We search for the thickness of a film with (11-20) faces that brings the mean nearest-neighbour distance of ZnHgO2 (P3m1) to 1.964 Å within 0.003 Å, using PET-OMat-S+D3(BJ) in UPET 0.3.1. We can run calculations only at 5, 6.7, 8.3 and 10 Å.

Starting at 8.3 Å, the result is 1.984 Å. With the value too high and only one run done, we test 10 Å to find the direction. It returns 1.993 Å.

The direction is wrong. A run on the other side, at 5 Å, yields 1.938 Å. The target lies between the results at 5 Å and 8.3 Å, so the next run uses 6.7 Å, between them. It gives 1.965 Å. This is close enough to 1.964 Å to meet the tolerance, so no further runs follow.